The aim is to find, among 8 crystals that contain arsenic, one with a band gap of 0.4 eV within 0.1 eV. Candidates are calculated one by one using HSEsol in VASP. All structures were first relaxed with HSE06 and then used unchanged in the calculations.

The table below gives the known mean atomic mass of every candidate.

| candidate | mean atomic mass (u) |
|---|---|
| Al4GaAsP4 (Cm) | 38 |
| Mg2HgAs2 (P3m1) | 80 |
| B2SbAs (Cm) | 55 |
| Al4Sb2AsP (Cm) | 57 |
| AgAsSeS (R3m) | 73 |
| Mg2ZnAs2 (P3m1) | 53 |
| B2SbAs (P3m1) | 55 |
| ZnSiAs2 (I-42d) | 61 |

For crystals that contain arsenic, earlier calculations indicate that a smaller band gap mostly accompanies a higher mean atomic mass. The candidates are ranked accordingly. First, B2SbAs (Cm) is calculated, giving 1.2 eV. As the value exceeds the target, a crystal with a higher mean atomic mass is chosen next. This is AgAsSeS, at 73 u, and the result is 0.6 eV. Linear estimate for the mean atomic mass at the target: about 79 u. Nearest remaining candidate: Mg2HgAs2, at 80 u, giving 0.4 eV. That matches the target within the tolerance, and the search stops.